Task: find, among 14 crystals of space group P6_3/m that contain oxygen, a crystal whose density is 4.65 g/cm³ (tolerance 0.10 g/cm³). Method: PBE, program: VASP 6.6.1, one candidate per run. The candidates, with their known mean atomic mass:

| candidate | mean atomic mass (u) |
|---|---|
| SiSb2O7 | 38.36 |
| Ga2P3H3O9 | 22.32 |
| SiAs2O7 | 28.99 |
| SmH3O3 | 28.77 |
| Cs2TiGe3O9 | 45.04 |
| CeH3O3 | 27.31 |
| Li2CO3 | 12.31 |
| YH3O3 | 19.99 |
| GdH3O3 | 29.75 |
| Sc2P3H3O9 | 19.40 |
| LaH3O3 | 27.13 |
| PrH3O3 | 27.42 |
| DyH3O3 | 30.50 |
| SiP2O7 | 20.20 |

Within crystals of space group P6_3/m that contain oxygen, earlier results show that candidates with a higher mean atomic mass mostly have a higher density. The next candidate is chosen accordingly.

The search begins with LaH3O3, which gives 4.34 g/cm³.

The last result is too low, so the next candidate has a higher mean atomic mass: GdH3O3, with 29.75 u. It gives 5.36 g/cm³.

The linear estimate from the last two results is a mean atomic mass of about 27.93 u. The closest remaining candidate is PrH3O3, at 27.42 u, which gives 4.61 g/cm³.

This crystal meets the target 4.65 g/cm³ within the tolerance, so it is the one sought. The search ends after three runs.